## Which of the crystals of space group R3m has the wanted minimum direct gap

So here's the problem: of 11 crystals of space group R3m, which one has a minimum direct gap of 2.291 eV, to within 0.100 eV? We'll compute the minimum direct gap one candidate at a time, with PBEsol+U in VASP 6.6.1. Before these calculations, the crystal structures had already been relaxed with PBE.

The mean atomic mass of every candidate is known in advance, so here it is.

| candidate | mean atomic mass (u) |
|---|---|
| ScZnGaO4 | 34.87 |
| Ca2Zn3Te3Se2 | 81.70 |
| Zn3Cd4Te6Se | 106.45 |
| ZrSnPb2O6 | 72.03 |
| Zn3Be2Te3Se2 | 75.49 |
| Mg2Zn3Te3Se2 | 78.55 |
| HfSnPb2O6 | 80.76 |
| ZnAlGaO4 | 32.30 |
| TiSnPb2O6 | 67.70 |
| InGaZnO4 | 44.85 |
| Zn3Cd2Te3Se2 | 96.17 |

So for crystals of space group R3m, the earlier results suggest a rule: when the mean atomic mass is higher, the minimum direct gap is mostly smaller. We use that to pick candidates. The first candidate is Zn3Cd2Te3Se2, which gives 0.172 eV. Too low. We go to a lower mean atomic mass and take InGaZnO4, whose mean atomic mass is 44.85 u. That gives 1.578 eV. The result is below the target, so we pick a crystal with a lower mean atomic mass, namely ZnAlGaO4 at 32.30 u, and get 2.274 eV. That meets the target of 2.291 eV within the tolerance, so this crystal is the answer. The search took three runs.